Identifying a crystal with a prescribed mean nearest-neighbour distance among crystals that contain cobalt

Among 11 crystals that contain cobalt, one with a mean nearest-neighbour distance of 2.534 Å within 0.010 Å is sought. Candidates are calculated one after the other with optB86b-vdW using VASP 6.6.1. Values of the mean atomic mass, available beforehand for every candidate, are collected in the table below.

```
candidate           mean atomic mass (u)
CoCuSn8 (C222)                     107.2
Co2Ni (P4/nmm)                      58.9
Mn2CoPt (P4/mmm)                    91.0
CoRuSi4 (R-3m)                      45.4
CoRu2 (Fmmm)                        87.0
CoPt (WC type)                     127.0
Co2SiGe (P2_1/m)                    54.6
Fe3CoNi5Pd3 (Pmm2)                  69.9
HfAlCoCu (Pmm2)                     82.0
InCoAgPd (P3m1)                     97.0
CoSi2 (fluorite)                    38.4
```

Earlier results for crystals that contain cobalt show that those with a higher mean atomic mass mostly also have a larger mean nearest-neighbour distance. This tendency guides the choice of candidates here.

The first candidate is Mn2CoPt, with a mean nearest-neighbour distance of 2.546 Å.

This value is too high, so a crystal with a lower mean atomic mass is considered next: CoRu2, whose mean atomic mass is 87.0 u. It gives 2.528 Å.

This crystal is therefore the one that was sought, and the search ends after two runs.